The task is to find, among 11 films with (100) faces, a crystal with an ionisation energy of 4.51 eV within 0.10 eV. We calculate one candidate after another with PBEsol, using GPAW. Earlier calculations give the mean nearest-neighbour distance of each candidate, as listed below.

```
candidate	crystal structure	film	mean nearest-neighbour distance (Å)
TaAlO4(100)	C2/m	5.8 Å	1.8466
Zn3SeS2(100)	Imm2	7.7 Å	2.2905
Al2GaAs3(100)	I-4m2	10.0 Å	2.4466
Cd2TeSe(100)	Pmn2_1	4.5 Å	2.6098
Al3BiAs2(100)	I-4m2	4.2 Å	2.4596
Si2CN4(100)	Aea2	13.8 Å	1.4895
GePbSeS(100)	Pmn2_1	4.1 Å	2.6399
KAg2SbTe4(100)	I-42m	18.3 Å	2.8146
SiGeO4(100)	Pmn2_1	5.6 Å	1.7255
RbGeCl3(100)	P2_1/m	16.4 Å	2.5189
SnO2(100)	rutile	11.9 Å	2.0390
```

The choice follows a trend from earlier results. In films with (100) faces, the ionisation energy is mostly lower when the mean nearest-neighbour distance is larger.

1. The search opens with Si2CN4(100), which gives 6.63 eV.
2. Because the result is too high, we move to a larger mean nearest-neighbour distance and choose SnO2(100) (2.0390 Å). Its result is 8.07 eV.
3. For SnO2(100), the result departs from the target, which the rule of thumb does not predict. Other factors besides the mean nearest-neighbour distance play a role, so we continue. Since the last value is too high, the next candidate is KAg2SbTe4(100), with a larger mean nearest-neighbour distance of 2.8146 Å. We obtain 4.58 eV.

The search stops here, after three runs, because this crystal meets the target closely enough.